## Y2ScInN4 (R3m): setting the density by way of the biaxial strain in the (0001) plane

Using PBE in VASP, we look for the biaxial strain in the (0001) plane that brings the density of Y2ScInN4 (R3m) to 6.17 g/cm³, within 0.02 g/cm³. We're limited here, because the only settings available for a run are -3.6, -2.4, -1.2 and 0 %.

We start at 0 %, which gives 6.05 g/cm³. The value so far is too low, and since stretching a crystal usually lowers its density, the next setting to try is −1.2 %, which gives 6.16 g/cm³. This lands close enough to 6.17 g/cm³, so we are done after two runs.